At which share of K replaced by Rb does the lattice parameter b of K2SnI6 (P2_1/c) reach 8.368 Å, within 0.006 Å? MACE-MPA-0 calculations in MACE 0.3.16 answer this. Calculations are available only at 0, 25, 50, 75 and 100 %.

First run: 0 %, giving 8.416 Å. Because the first run, at the end of the range, gave too high a value, all remaining candidates lie on one side. The next is 50 %, with a result of 8.369 Å. This is within the tolerance of the target, and the search ends after two runs.